## Screening crystals of space group P-43m for a given bulk modulus

Among 10 crystals of space group P-43m, I searched for one whose bulk modulus equals 115.5 GPa to within 5.0 GPa, using r2SCAN calculations in the unnamed code, one candidate at a time. From earlier calculations, I have the following values of volume per atom for the candidates.

| candidate | volume per atom (Å³) |
|---|---|
| Si3SnC4 | 11.587 |
| ScAl3N4 | 11.383 |
| GePb4C3 | 21.751 |
| Ge7C | 19.759 |
| SiGe4Sn3 | 26.700 |
| In4AsP3 | 26.411 |
| Li4Zn4AsP3 | 15.886 |
| Ga4PN3 | 13.364 |
| GaIn3N4 | 14.450 |
| Y3GaN4 | 16.377 |

Earlier results for crystals of space group P-43m show that those with a larger volume per atom mostly have a lower bulk modulus. I used this to guide the choice of the next candidate. Starting with ScAl3N4, I obtain 190.1 GPa. The value is above the target. Moving to a larger volume per atom, I calculated Ge7C, whose volume per atom is 19.759 Å³, and found 84.8 GPa. Drawing a straight line through the two most recent results gives a volume per atom of roughly 17.317 Å³. I therefore calculated Y3GaN4 (16.377 Å³), the nearest candidate left, and obtained 126.4 GPa. The closest value I obtained was 126.4 GPa, for Y3GaN4. Taken together with the rule used to guide the search, the results so far place the volume per atom of the wanted crystal between 16.377 Å³ and 19.759 Å³. Because none of the remaining untried candidates lies in that window, the search ends here without a match.